### Minimum direct gap across a set of crystals of space group I4/m

Which of 9 crystals of space group I4/m has a minimum direct gap of 2.727 eV, within 0.090 eV? The minimum direct gap is calculated with revPBE in GPAW, one candidate at a time. All calculations start from structures relaxed with PBE. The known mean atomic mass of the candidates is as follows.

| candidate | mean atomic mass (u) |
|---|---|
| In2Te5 | 123.9 |
| Tl2Te5 | 149.5 |
| Sr2HfTiO6 | 49.8 |
| Ca2ScNbO6 | 31.4 |
| Sr2HfPbO6 | 65.7 |
| B2Te5 | 94.2 |
| Ga2Te5 | 111.1 |
| Sr2HfSnO6 | 56.8 |
| Sr2ScNbO6 | 40.9 |

Among crystals of space group I4/m, a higher mean atomic mass has mostly gone with a smaller minimum direct gap in earlier results, and the search uses this as a guide.

For the first candidate, Sr2HfPbO6, the minimum direct gap comes out as 2.243 eV. This is too low, so a crystal with a lower mean atomic mass is next: Sr2HfTiO6, with a mean atomic mass of 49.8 u. It gives 2.737 eV. This result lies within the tolerance, so this crystal is the one looked for.